Here 13 crystals that contain hafnium are screened for a minimum direct gap of 4.4 eV, within 0.1 eV. The minimum direct gap of each candidate is computed separately with r2SCAN+D3(BJ) in the unnamed plane-wave code. The crystal structures had been relaxed with r2SCAN before these calculations. The following table lists the mean atomic mass, which is known for every candidate.

<table>
<tr><th>candidate</th><th>structure</th><th>mean atomic mass (u)</th></tr>
<tr><td>HfCdO3</td><td>R-3</td><td>67.8</td></tr>
<tr><td>HfTi2GeO8</td><td>Pmm2</td><td>39.6</td></tr>
<tr><td>ZrHfGe2O8</td><td>C2/m</td><td>45.2</td></tr>
<tr><td>HfGeO4</td><td>Pmn2_1</td><td>52.5</td></tr>
<tr><td>HfZnO3</td><td>R-3</td><td>58.4</td></tr>
<tr><td>ZrHfO4</td><td>Pc</td><td>55.6</td></tr>
<tr><td>Sr2HfSiO6</td><td>Fm-3m</td><td>47.8</td></tr>
<tr><td>MgHfO3</td><td>R-3</td><td>50.2</td></tr>
<tr><td>ZrHfTi2O8</td><td>Pmm2</td><td>41.1</td></tr>
<tr><td>SrHfO3</td><td>R-3</td><td>62.8</td></tr>
<tr><td>ZrHfTi2O8</td><td>C2/m</td><td>41.1</td></tr>
<tr><td>Zr4HfO10</td><td>Immm</td><td>46.9</td></tr>
<tr><td>KScHf2O6</td><td>Amm2</td><td>53.7</td></tr>
</table>

Within crystals that contain hafnium, earlier results show a trend. Those whose mean atomic mass is higher mostly have a minimum direct gap that is larger. This trend guides which candidate is taken next. SrHfO3 is calculated first. The result is 5.3 eV. The result is above the target. The next candidate, ZrHfO4, has a lower mean atomic mass of 55.6 u and gives 4.4 eV. With this result, the target of 4.4 eV is met within the tolerance. The crystal sought has thus been found.